# Finding the biaxial strain in the (0001) plane that gives Bi2O3 (P31c) a target band gap

The aim is to find the biaxial strain in the (0001) plane at which Bi2O3 (P31c) has a band gap of 1.583 eV (tolerance 0.003 eV). Calculations were run with MS1 in VASP. Structures were taken as relaxed with PBEsol prior to the calculations reported here. The available settings are limited to -3.6, -2.4, -1.2 and 0 %.

Starting at 0 %, the value obtained is 1.603 eV.

The first run used a setting at one end of the available range, and its value was too high. Only settings on one side therefore remain, and the next is -2.4 %, which gives 1.583 eV.

This meets the target within the tolerance, and the search finished after two runs.